Screening crystals of space group P4/mmm by formation energy

The task is to find, among 13 crystals of space group P4/mmm, a crystal with a formation energy of -0.44 eV/atom, to within 0.07 eV/atom. Each candidate is calculated separately with PBEsol in GPAW. Earlier calculations provide a useful starting point. The table lists the mean nearest-neighbour distance of every candidate.

| candidate | mean nearest-neighbour distance (Å) |
|---|---|
| CuGe3TeSe3 | 2.7210 |
| Al4CoRh | 2.4657 |
| BaTiAl2O6 | 1.9860 |
| Cd4Se3S | 2.7401 |
| Fe3Ni | 2.4412 |
| TiNiSi2 | 2.5749 |
| SrNiO2 | 2.0692 |
| Ta3Ru5W2 | 2.7046 |
| RbLaTi2S6 | 2.5407 |
| CoPtSn4 | 2.6885 |
| ZrNbN2 | 2.2273 |
| Ti2TaNbC4 | 2.1763 |
| BaSrAl8 | 2.8110 |

In earlier results for crystals of space group P4/mmm, crystals with a larger mean nearest-neighbour distance mostly show a higher formation energy. The choice of candidate follows this trend.

We start the search with Al4CoRh and obtain -0.54 eV/atom. The result falls short of the target. So we look for a larger mean nearest-neighbour distance and take RbLaTi2S6, with 2.5407 Å. Its result is -1.51 eV/atom. The rule of thumb fails for RbLaTi2S6. Its result lies further from the target, so the mean nearest-neighbour distance does not tell the whole story. We go on. We are below the target, so the next crystal should have a larger mean nearest-neighbour distance. BaSrAl8 fits, with 2.8110 Å, and gives -0.23 eV/atom. From the last two points, a straight line gives a mean nearest-neighbour distance of about 2.7667 Å for the target. We pick Cd4Se3S, whose mean nearest-neighbour distance of 2.7401 Å is nearest, and obtain -0.48 eV/atom. That value is near enough to the target, and we stop here with this crystal.